The aim was to find the biaxial strain in the (001) plane at which ZnSn3O4 (Pmm2) attained a mean nearest-neighbour distance of 2.1344 Å within 0.0008 Å. Calculations were performed with PBE+D3(BJ) in SIESTA. Only the settings -2.25, -1.5, -0.75 and 0 % were available for the calculations.

The starting point was -2.25 %, with a result of 2.1237 Å.

It is known that stretching a crystal usually moves its atoms apart. As the current value was too low, -0.75 % was tried next and yielded 2.1349 Å.

The result was accordingly accepted as matching the target of 2.1344 Å, and the search was stopped.